For TaNb2N3 (Cm), the biaxial strain in the (001) plane was sought at which the calculated density equals 10.60 g/cm³ within 0.02 g/cm³. All runs used r2SCAN in VASP. Only the settings -2.4, -1.6, -0.8 and 0 % were accessible in the calculations.

Starting at 0 %, the calculation yields 10.43 g/cm³. The value obtained so far is too low. Since stretching a crystal usually lowers its density, the next run uses −0.8 %, which gives 10.55 g/cm³. Since the previous step helped but fell short, −1.6 % is tried next and gives 10.67 g/cm³. No available setting meets the target. Between the neighbouring settings −1.6 % and −0.8 % the results bracket 10.60 g/cm³, but both lie outside the tolerance. Linear interpolation gives about −1.13 % for the target, and the closest result is that of −0.8 %, at 10.55 g/cm³.